Calculations with rVV10 in the unnamed code are used, one candidate at a time, to find which of 13 crystals that contain lead reaches an effective electron mass of 0.24 mₑ, allowing 0.03 mₑ. The table below lists the band gap for each candidate, taken from earlier calculations.

```json
[
  {"candidate": "Mg5CdPb6O12 (I4mm)", "band gap (eV)": 0.88},
  {"candidate": "CdPbPF (P4/nmm)", "band gap (eV)": 0.64},
  {"candidate": "GePbF4 (P2_1)", "band gap (eV)": 3.71},
  {"candidate": "HgPbS2 (P3m1)", "band gap (eV)": 0.52},
  {"candidate": "ScPbAsI2 (P-6m2)", "band gap (eV)": 0.73},
  {"candidate": "SnPbCl4 (P4/nmm)", "band gap (eV)": 1.79},
  {"candidate": "SnPbF4 (P4/nmm)", "band gap (eV)": 3.31},
  {"candidate": "Pb2SeS (Amm2)", "band gap (eV)": 0.68},
  {"candidate": "SnPbBr4 (P4/nmm)", "band gap (eV)": 1.07},
  {"candidate": "ZnPb2Br6 (I4/mmm)", "band gap (eV)": 1.05},
  {"candidate": "PbAs2Te2O2 (R-3m)", "band gap (eV)": 0.50},
  {"candidate": "Ge4PbTe4S (R3m)", "band gap (eV)": 0.71},
  {"candidate": "Ge4Sn2Pb2SeS7 (Cm)", "band gap (eV)": 0.97}
]
```

The choice is guided by earlier results for crystals that contain lead, in which the band gap and the effective electron mass mostly rise together.

Starting with Ge4Sn2Pb2SeS7, the calculation gives 0.34 mₑ.

To bring the result down, a crystal with a smaller band gap is needed, and CdPbPF, with a band gap of 0.64 eV, gives 0.25 mₑ.

With this the result falls inside the tolerance, which identifies the crystal that was looked for.